In this example we want to find the biaxial strain in the (001) plane at which the mean nearest-neighbour distance of MnCuSb (I-4m2) comes to 2.642 Å, within 0.002 Å. We answer this with calculations using MACE-MPA-0 in MACE. Only -2, -1, 0, +1 and +2 % are available as settings for the runs, and any answer must be chosen from among them.

To get started, we calculate at 0 % and obtain 2.647 Å.

With a value that is too high, we can use what physics tells us to pick the next setting. In this case stretching a crystal usually moves its atoms apart, which points toward -1 %, and that setting gives 2.639 Å.

No setting hits the target 2.642 Å within the tolerance. It lies between the results for -1 % and 0 %, two neighbouring settings, and -1 % is the nearer of them, with 2.639 Å. A straight line between those two results would meet the target at about -0.6 %.